In this exercise, the Debye temperature of 12 crystals of two elements is calculated one at a time with PBEsol in VASP 6.6.1 until one comes within 10.00 K of 453.32 K. From earlier calculations, the mean nearest-neighbour distance is already known for each candidate:

```
candidate   structure  mean nearest-neighbour distance (Å)
GaMo3           Pm-3n                               2.5305
Ta3Nb2         I4/mmm                               2.8345
Al3Cu            R-3m                               2.6317
TiAl3          I4/mmm                               2.6980
Fe3Ag      Cu3Au type                               2.6107
Ca3Al           Fm-3m                               3.3927
TaP           WC type                               2.5193
CoPd3      Cu3Au type                               2.6858
FeCo          WC type                               2.3859
TaNb2          I4/mmm                               2.8260
HfPt             Cmcm                               2.7176
PtRu2       CdI2 type                               2.6096
```

For crystals of two elements, the mean nearest-neighbour distance and the Debye temperature mostly move in opposite directions in earlier results, with a larger mean nearest-neighbour distance going with a lower Debye temperature. The choice below follows this.

We start with CoPd3. Its Debye temperature comes out as 365.85 K.

Too low. A smaller mean nearest-neighbour distance is needed, so GaMo3 (2.5305 Å) is next, giving 482.03 K.

The last two results, joined by a straight line, point to a mean nearest-neighbour distance of about 2.5689 Å. Of those left, PtRu2 with 2.6096 Å is nearest. It yields 454.05 K.

That is within the tolerance, so this crystal is the answer, found after three runs.